**Finding the number of layers that gives WS2 (P6_3/mmc) a set band gap**

GPAW calculations with LDA guide the search. The target is a band gap of 1.35 eV for WS2 (P6_3/mmc), within 0.05 eV. We vary the number of layers. We can run the calculation only at 1, 2, 3 and 4 layers.

At 3 layers the calculation gives 1.09 eV. This is below the target. We do not yet know the direction, so a second run at 2 layers follows. It yields 1.34 eV. That is close enough to 1.35 eV, and we stop here after two runs.